A crystal with a chosen effective electron mass among single layers

The task in this entry is to find, among 11 single layers, one whose effective electron mass is 0.62 mₑ within 0.02 mₑ. Each candidate is calculated separately with LDA in GPAW. Before these calculations I relaxed the crystal structures with a different method, PBEsol.

Earlier calculations give the following values of minimum direct gap for the candidates.

| candidate | minimum direct gap (eV) |
|---|---|
| Pb3SO6 | 2.74 |
| Sr3SO6 | 2.54 |
| MoTe2 | 1.15 |
| AgBiAs2Se6 | 0.61 |
| AgBiSb2Se6 | 0.42 |
| Sn3SO6 | 2.32 |
| GeSnSb4S8 | 0.72 |
| PbO | 2.89 |
| Mo3Se2S4 | 1.72 |
| SnPHS3 | 2.13 |
| AgBiP2Se6 | 1.38 |

Earlier results for single layers show that those with a larger minimum direct gap mostly have a larger effective electron mass, and I use this to guide the choice.

1. Sn3SO6 comes first and gives 0.58 mₑ.
2. That is too low, so I turn to a crystal with a larger minimum direct gap: Sr3SO6, whose minimum direct gap is 2.54 eV. It gives 0.61 mₑ.

With this result the crystal matches the target, and I stop.